We want a crystal with a maximum gap near the Fermi level of 0.697 eV, give or take 0.040 eV, from a set of 13 point defects in crystals that contain bismuth. Each candidate gets its own r2SCAN+D3(BJ) calculation in the unnamed code. From earlier calculations, we already know the change in volume per atom of every candidate. The table lists them.

```
candidate,crystal structure,defect,change in volume (%)
SrBi2O6,P-31m,"S-doped, cell of 27 atoms",3.2
Al4Bi2O9,Pbam,"Se-doped, cell of 30 atoms",5.6
Bi2O3,P31c,"Ge-doped, cell of 40 atoms",-0.5
Bi2Sb4Te9,Cm,"As-doped, cell of 30 atoms",-2.1
BiTeF,P6_3mc,"I-doped, cell of 24 atoms",0.4
Bi3SbTe6,R3m,11.1% Sn,-0.7
AgBiP2Se6,R-3,"Te-doped, cell of 40 atoms",1.0
Bi2Sb2Te3Se3,R3m,"Br-doped, cell of 40 atoms",0.3
Bi3SbTe3Se3,Cm,"Pb-doped, cell of 30 atoms",-0.8
GeBiTe3,P-31m,"Se-doped, cell of 30 atoms",-0.9
BiSb3Te6,P1,"As-doped, cell of 30 atoms",-2.3
Bi2Sb2Te5S,Pm,"Br-doped, cell of 40 atoms",1.0
Bi2S2O,Cmme,"P-doped, cell of 30 atoms",-0.4
```

Among point defects in crystals that contain bismuth, a larger change in volume per atom has mostly gone with a larger maximum gap near the Fermi level in earlier results. That guides the choice here.

We start with Ge-doped Bi2O3 and get 1.083 eV.

The last result sits above the target. Next comes As-doped Bi2Sb4Te9, with its smaller change in volume per atom of −2.1 %, and it gives 0.423 eV.

By a linear estimate, the target needs a change in volume per atom of about −1.4 %. Among the remaining crystals, Se-doped GeBiTe3 is closest at −0.9 %. Its result is 0.694 eV.

This is the crystal we were looking for, so the search stops here.